Biaxial strain in the (100) plane needed for a chosen volume per atom in Cd3Te2S (I-4m2)

This search finds the biaxial strain in the (100) plane for which the volume per atom of Cd3Te2S (I-4m2) equals 32.604 Å³ within 0.060 Å³. Calculations: PBE, VASP. Calculations exist for -1, 0, +1 and +2 % and for no other settings.

A first calculation at +2 % returns 33.344 Å³. The current value is too high, and stretching a crystal usually gives it more volume. We therefore try +1 % and get 32.961 Å³.

A straight line through the last two runs reaches the target near +0.1 %. The closest available setting is 0 %, which gives 32.591 Å³. The result meets the tolerance. We stop here.